### Setting the mean nearest-neighbour distance of BSb (single layer) by varying the biaxial strain in its plane

Calculations with PET-MAD-S 1.6 in UPET are used to find the biaxial strain in its plane at which the mean nearest-neighbour distance of BSb (single layer) equals 2.1389 Å within 0.0040 Å. The available settings are 0, +1.2, +2.4 and +3.6 %. No other setting can be run.

Starting at +3.6 %, the result is 2.2176 Å. It is known that stretching a crystal usually moves its atoms apart. Because the current value is too high, the next run used +2.4 % and obtained 2.1920 Å. By a straight line through the last two runs, the target lies at about -0.1 %. Taking the nearest setting, 0 %, the result is 2.1406 Å. Since the result is within the tolerance, the search ends.